Finding the strain along [001] under uniaxial stress that gives TiW3 (P2/m) the wanted Fermi velocity

The target is a Fermi velocity of 4.49 ×10⁵ m/s for TiW3 (P2/m), within 0.01 ×10⁵ m/s, and the setting to be found is the strain along [001] under uniaxial stress. All runs use PBE in VASP. All calculations used structures that had been relaxed beforehand with LDA. The available settings are limited to -1.5, -0.75, 0, +0.75 and +1.5 %, and no runs are possible between or beyond them.

A first run at 0 % gives 4.32 ×10⁵ m/s. That is below the target, but one point does not tell which way to go. A run at -0.75 % gives 4.39 ×10⁵ m/s. Drawing a straight line through the last two results gives about -1.82 % for the target. The closest setting that can be run is -1.5 %. It gives 4.49 ×10⁵ m/s. That is within the accepted range of the target, so the search finishes here.